Which pressure gives Ba2LaRuO6 (R-3) the volume per atom we want

Take Ba2LaRuO6 (R-3). Which pressure gives it a volume per atom of 15.762 Å³, to within 0.050 Å³? We'll find out by running PBE in VASP. We can't pick any setting we like. We can run at 0, 2.5, 5 and 10 GPa, and only there.

Let's begin at 10 GPa. We get 14.948 Å³. Our value is too low. Because pressure lowers the volume per atom, the next step is 2.5 GPa. It gives 15.731 Å³. This one is within the tolerance. So we are finished. It took two runs.